Using SG4 in VASP 6.6.1, the pressure is varied until the effective hole mass of H2C4SN (P2_1/c) lies within 0.05 mₑ of 1.72 mₑ. The crystal structures had been relaxed with r2SCAN+D3(BJ) before these calculations. The available settings were limited to 0, 2, 4 and 6 GPa.

A first run is made at 0 GPa and gives 2.66 mₑ. A value above the target came from the very first run, which used an extreme setting. Only the settings on the opposite side are left, and 2 GPa is tried next, giving 2.13 mₑ. A straight line through the last two runs reaches the target at about 3.5 GPa. The nearest available setting is 4 GPa, which gives 1.85 mₑ.

Further along in the same direction, the run at 6 GPa gives 1.69 mₑ. That result lies close enough to 1.72 mₑ, so no further run is needed. For exactly 1.72 mₑ, interpolation between the runs gives about 5.62 GPa.